Goal: an ionisation energy of 5.5 eV ± 0.1 eV among 12 films that contain titanium. Candidates are calculated one by one (PBEsol, the unnamed code). Each candidate's mean nearest-neighbour distance, taken from earlier calculations, is listed below.

| candidate | crystal structure | film | mean nearest-neighbour distance (Å) |
|---|---|---|---|
| TiPtGe(110) | half-Heusler | 4.2 Å | 2.452 |
| Hf2TiSi3C6(11-20) | – | 10 Å, Ti at the surface | 1.917 |
| ZrTiPb2O6(010) | Amm2 | 12.0 Å | 2.028 |
| BaTiS4(001) | C2/c | 13.9 Å | 2.310 |
| Ti3S2O4(001) | – | 7 Å, S at the surface | 2.010 |
| TiSiO4(001) | P2_1 | 4.8 Å | 1.646 |
| TiZnO3(10-11) | R-3 | 8.4 Å | 1.854 |
| Ca2Ti2MnO8(110) | C2/m | 5.2 Å | 1.899 |
| HfTiCo2Sb2(11-20) | R3m | 4.2 Å | 2.326 |
| TiO2(001) | – | 7 Å, O at the surface | 1.924 |
| Ti3Pb2O8(110) | C2/m | 16.0 Å | 1.957 |
| Sc2TiSiO7(010) | Cm | 8.7 Å | 1.770 |

Among films that contain titanium, a larger mean nearest-neighbour distance has mostly gone with a lower ionisation energy in earlier results, and the choice follows this.

Start with TiO2(001): 6.3 eV. Too high, hence Ti3S2O4(001), with mean nearest-neighbour distance 2.010 Å, which is larger. It gives 6.9 eV. The rule of thumb fails for Ti3S2O4(001): its result is further from the target. Mean nearest-neighbour distance does not settle it, so the search continues. To come down, the search turns to a larger mean nearest-neighbour distance: HfTiCo2Sb2(11-20) (mean nearest-neighbour distance 2.326 Å) yields 4.1 eV. Too low, hence ZrTiPb2O6(010), with mean nearest-neighbour distance 2.028 Å, which is smaller. It gives 5.5 eV. The result meets 5.5 eV within the tolerance, and this crystal is the one looked for.